The task is to pick, from 14 crystals of space group P3m1 that contain sulfur, the one whose Young's modulus is 25 GPa within 2 GPa. We work through the candidates one by one, using SevenNet-0 in SevenNet.

Earlier calculations give the volume per atom for every candidate, as shown in the following table.

```
candidate   volume per atom (Å³)
Ni2SeS                      16.9
MgZn2CdS4                   22.4
Mg3TeSeS                    27.9
Zn4TeSe2S                   24.2
HfTiSO                      13.7
Mg5HgSe2S4                  25.0
Mn3TeS2                     25.3
Cd8Te4Se3S                  32.6
Mg2TeS                      28.4
Mg3Se2S                     25.7
Cd2TeS                      31.1
Be3HgS4                     17.0
Hg3TeSeS                    31.5
Zn2Be2SeS3                  18.2
```

A useful pattern from earlier results: among crystals of space group P3m1 that contain sulfur, a larger volume per atom mostly comes with a lower Young's modulus. We will use this as a guide.

1. First up is Ni2SeS, for which we obtain 29 GPa.
2. We are above the target, so we go to Zn2Be2SeS3, whose volume per atom of 18.2 Å³ is larger. This gives 87 GPa.
3. For Zn2Be2SeS3 the value went the wrong way, which the rule of thumb did not predict. This shows the volume per atom is only part of the story, and the search continues. To bring the value down toward the target, we try Hg3TeSeS, with a larger volume per atom of 31.5 Å³. The result is 24 GPa.

This lies within the tolerance, so the search ends with this crystal.